Question: what biaxial strain in the (0001) plane gives Ge3C (P3m1) an in-plane stress of −2.78 GPa, within 0.30 GPa? The runs below use PBE as implemented in GPAW 26.7.0. Available settings: -1.6, -0.8, +0.8 and +1.6 %. Calculations at other settings are not possible.

The first run, at +1.6 %, gives 2.86 GPa. So far the result is too high. Because more stretching needs more tensile stress, the next run used −0.8 %. It gives −1.35 GPa. A straight line through the last two runs reaches the target at about −1.62 %. The nearest available setting is −1.6 %, which gives −2.70 GPa. The value is close enough to −2.78 GPa, so I end the search after three runs.